Using the unnamed code with PBEsol, I determine which of 10 crystals that contain aluminium has an estimated Vickers hardness of 4.8 GPa, to within 0.3 GPa, by calculating one candidate after another.

Before starting, I collect the known mean nearest-neighbour distance of each candidate from earlier calculations in a table.

| candidate | mean nearest-neighbour distance (Å) |
|---|---|
| Al3Ga2As5 (R3m) | 2.4537 |
| AlGaSbAs (Pmm2) | 2.5239 |
| AlInBSb3 (Cm) | 2.4380 |
| AlGaInAs3 (P6_3mc) | 2.4835 |
| Al2GaIn2B3P8 (Pm) | 2.1649 |
| AlGaInN3 (Cc) | 1.9446 |
| Al4As3P (P-43m) | 2.4136 |
| AlGaInN3 (Cm) | 1.9420 |
| InAlSb2 (P3m1) | 2.7175 |
| AlGa3As2P2 (Pm) | 2.3801 |

For crystals that contain aluminium, earlier results show the mean nearest-neighbour distance and the estimated Vickers hardness mostly moving in opposite directions: a larger mean nearest-neighbour distance, a lower estimated Vickers hardness. I choose the candidates with this in mind.

Run 1: AlGaInN3 (Cm), with an estimated Vickers hardness of 13.3 GPa. With the result above the target, I go to a larger mean nearest-neighbour distance and calculate AlGaInAs3 (2.4835 Å). It gives 5.1 GPa. That matches the target of 4.8 GPa within the tolerance, and I stop after two runs.